For SiC (zinc blende), I look for the thickness of a hydrogen-capped film with (110) faces that brings the minimum direct gap to 2.710 eV, with a tolerance of 0.030 eV. Each run is a PBE+D3(BJ) calculation in CP2K 2026.2. The settings at which I am able to carry out runs are 6.2, 7.7, 9.3 and 10.8 Å.

A run at 10.8 Å comes first, and it yields 2.103 eV. Since I began at an extreme setting and the value was too low, every remaining candidate lies on one side of it. I therefore move to 7.7 Å and obtain 2.406 eV.

The change was in the right direction, though not large enough. A run further on, at 6.2 Å, yields 2.695 eV. The result is close enough to the target, so I end the search after three runs.